For Nb5N6 (P6_3/mcm), the strain normal to the plane should reach 1.443 %, within 0.100 %. The biaxial strain in the (11-20) plane needed is found with r2SCAN in VASP. Calculations are available only at -2, -1, +1 and +2 %.

The first result, at +2 %, is -1.278 %.

So far the result is too low, and a crystal that is stretched in a plane usually gets thinner across it. The search therefore continues with +1 %, giving -0.651 %.

A linear estimate from the last two runs puts the target near -2.3 %. The closest available setting is -2 %, which gives 1.386 %.

This meets the target of 1.443 % within the tolerance after three runs.